# Search among crystals of space group P2_1/m that contain nitrogen for a target formation energy

Among 11 crystals of space group P2_1/m that contain nitrogen, one with a formation energy of -0.7278 eV/atom, within 0.0600 eV/atom, was sought. Each candidate was calculated in turn with PET-OMat-S in UPET.

Before the search, the mean nearest-neighbour distance of each candidate was already known from earlier calculations:

| candidate | mean nearest-neighbour distance (Å) |
|---|---|
| Zr3CN2 | 2.297 |
| Hf3CN2 | 2.264 |
| Nb2CrMoN2 | 2.117 |
| Ga2InN3 | 1.990 |
| Si2PbN4 | 1.793 |
| ZrHfTaN3 | 2.225 |
| GeSn2N4 | 1.940 |
| ZrSi2N4 | 1.790 |
| HfTaNbN3 | 2.196 |
| Sc2AlN3 | 2.150 |
| Sc3InN4 | 2.250 |

Among crystals of space group P2_1/m that contain nitrogen, a larger mean nearest-neighbour distance mostly went with a lower formation energy in earlier results, and the search made use of this.

The search began with Sc3InN4, whose formation energy came out as -1.3924 eV/atom. Being too low, this pointed to a crystal with a smaller mean nearest-neighbour distance. The choice was Nb2CrMoN2, with 2.117 Å, and it gave -0.6907 eV/atom. This crystal met the target of -0.7278 eV/atom and was therefore the one sought.